# Solving for the biaxial strain in the (0001) plane at which ZnCdTe2 (P3m1) reaches a target mean nearest-neighbour distance

Task: find the biaxial strain in the (0001) plane that brings the mean nearest-neighbour distance of ZnCdTe2 (P3m1) to 2.676 Å. The result may deviate by 0.001 Å. We compute with PBE+D3(BJ) in GPAW. We can run the calculation at -0.75, 0, +0.75 and +1.5 %, and at no other setting.

A run at 0 % comes first. It returns 2.683 Å. The value so far is too high. We know that stretching a crystal usually moves its atoms apart. The next setting is therefore -0.75 %. It gives 2.676 Å. That lies within the tolerance. The search took two runs.